The question is which of 10 crystals that contain boron has a longitudinal speed of sound of 8.310 km/s, within 0.100 km/s. The longitudinal speed of sound is calculated with PET-OMAD-S in UPET 0.3.1, one candidate at a time. From earlier calculations we already know the volume per atom of each candidate:

| candidate | structure | volume per atom (Å³) |
|---|---|---|
| BPO4 | I-4 | 10.710 |
| Nb3B2C | Amm2 | 11.909 |
| AlIn4BAs6 | P3m1 | 24.912 |
| HfB | rock salt | 13.771 |
| NbVBC | R3m | 10.345 |
| B3P2N | Imm2 | 9.517 |
| Nb3BC | Pmc2_1 | 11.973 |
| Ga4B3P7 | Cm | 15.938 |
| In2B3As5 | Imm2 | 18.422 |
| ScBN2 | Pna2_1 | 9.017 |

Among crystals that contain boron, a larger volume per atom has mostly gone together with a lower longitudinal speed of sound in earlier results, and we can use that to pick candidates. For B3P2N, the first one tried, the longitudinal speed of sound is 11.604 km/s. To bring the value down, the next candidate needs a larger volume per atom. That is In2B3As5, with 18.422 Å³, which gives 5.216 km/s. A linear estimate from the last two results suggests a volume per atom of about 14.109 Å³. Among those left, HfB is closest with 13.771 Å³. Its result is 5.303 km/s. That is too low, so the next candidate should have a smaller volume per atom: NbVBC, with 10.345 Å³. It gives 8.322 km/s. So this crystal is the one, found after four runs.